Tuning the mean nearest-neighbour distance of CsSnI3 (cubic perovskite) by strain along [001] under uniaxial stress

To pin down the strain along [001] under uniaxial stress at which CsSnI3 (cubic perovskite) had a mean nearest-neighbour distance of 3.3365 Å, within 0.0010 Å, a series of PBEsol runs was made in GPAW. Only a fixed set of settings was available for the simulations: -1.6, -0.8, 0, +0.8 and +1.6 %.

The first run, at 0 %, gave 3.3341 Å. With the current value too low, the search drew on a basic fact: stretching a crystal usually moves its atoms apart. Following it, the next run was made at +0.8 % and gave 3.3370 Å. That settled it. The result lay within the tolerance, and two runs had been enough. An interpolation between the runs put the exact value of 3.3365 Å at about +0.662 %.